The question is at which biaxial strain in the (001) plane the strain normal to the plane of Si3Ge2SnC2 (Cm) reaches −0.26 %, within 0.06 %. We answer it with r2SCAN calculations in VASP. Only the settings -1, -0.5, +0.5 and +1 % can be used here, so any value in between has to be judged from these runs.

At +1 %, the result is −0.56 %. At this point the result is too low. It is known that a crystal that is stretched in a plane usually gets thinner across it. Following that, the next run uses +0.5 %, and the value there is −0.29 %. This falls inside the tolerance, so no further runs are needed. In total the search took two runs.